For CaSO4 (Cmcm), what biaxial strain in the (001) plane gives a minimum direct gap of 6.81 eV within 0.01 eV? Calculations with AM05, done in Quantum ESPRESSO 7.5, will tell us. Keep in mind that a different method, PBEsol, was used to relax the crystal structures before these calculations were done. Keep in mind that the search is limited to the settings -2.4, -1.6, -0.8 and 0 %, because runs can only be carried out at these.

At 0 %, the starting point, the calculation yields 6.72 eV. We started at the edge of the range of settings. That result was too low, which left only the settings on one side as candidates. Of these, -1.6 % came next, with a result of 6.88 eV. The last two runs define a straight line, and it meets the target at about -0.90 %. Since -0.8 % is the nearest setting we can use, we run there and find 6.80 eV. This meets the target within the tolerance, and the search stops here. All together, three runs were made.

To see the runs side by side, the table below gives each of them in the order it was carried out.

| strain (%) | minimum direct gap (eV) |
|---|---|
| 0 | 6.72 |
| -1.6 | 6.88 |
| -0.8 | 6.80 |